We want a crystal among 9 crystals of space group Fm-3m that contain ruthenium whose maximum atomic spin moment is 2.753 μB to within 0.010 μB. Each candidate is calculated separately with r2SCAN in VASP.

Known densities of states near the Fermi level from earlier calculations, one per candidate:

| candidate | DOS within 0.2 eV of the Fermi level (states/eV per atom) |
|---|---|
| Ba2RuSnO6 | 0.5 |
| Ba2HfRuO6 | 0.3 |
| Sr2RuSnO6 | 0.4 |
| ZrRuPb2O6 | 0.3 |
| Ba2TaRuO6 | 0.3 |
| FeRu7 | 0.9 |
| Ba2TiRuO6 | 0.2 |
| Ru3Si | 0.9 |
| Cu3Ru | 0.7 |

Earlier results for crystals of space group Fm-3m that contain ruthenium show that those with a higher density of states near the Fermi level mostly have a larger maximum atomic spin moment. This guides the choice.

1. The search starts with Ba2RuSnO6, which yields 1.511 μB.
2. Since the value falls short of the target, we pick FeRu7, with a higher density of states near the Fermi level of 0.9 states/eV per atom. Its result is 2.755 μB.

This crystal is the match, and the search concludes.